Screening of crystals of space group I-4m2 that contain sulfur for heat capacity at 300 K

This memo describes a search among 11 crystals of space group I-4m2 that contain sulfur for one with a heat capacity at 300 K of 22.8 J/(K·mol of atoms), within 0.1 J/(K·mol of atoms). Candidates are calculated one by one with PET-OMAD-S in UPET. Known values of the mean atomic mass for the candidates are as follows.

```
candidate  mean atomic mass (u)
Zn2CdS3                    56.6
Zn2HgSe2S                  86.9
Cd3Te2S                   104.1
Zn3Te2S                    80.6
CdHg2S3                   101.6
Zn2CdSe2S                  72.2
Be2CdS3                    37.8
BeCd2Te2S                  86.8
MgCd2Te2S                  89.4
Mg2CdS3                    42.9
MgZn2Se2S                  57.5
```

The selection relies on a trend seen in earlier results for crystals of space group I-4m2 that contain sulfur: those with a higher mean atomic mass mostly have a higher heat capacity at 300 K.

1. The initial candidate is BeCd2Te2S, which gives 23.1 J/(K·mol of atoms).
2. The result lies above the target, so Zn3Te2S is taken next because of its lower mean atomic mass of 80.6 u. It gives 23.9 J/(K·mol of atoms).
3. Contrary to the rule of thumb, the result for Zn3Te2S is further from the target than before. This shows that the mean atomic mass is not all that matters, and the search goes on. Since the result exceeds the target, the next candidate should have a lower mean atomic mass. This is MgZn2Se2S (57.5 u), which gives 23.2 J/(K·mol of atoms).
4. The linear estimate based on the last two results corresponds to a mean atomic mass of approximately 44.3 u. The next candidate is therefore Mg2CdS3, with 42.9 u, which gives 22.4 J/(K·mol of atoms).
5. Drawing a straight line through the two most recent results gives a mean atomic mass of roughly 50.2 u. Among those left, Zn2CdS3 (56.6 u) is nearest and yields 22.8 J/(K·mol of atoms).

Zn2CdS3 meets the target with 22.8 J/(K·mol of atoms), after five runs.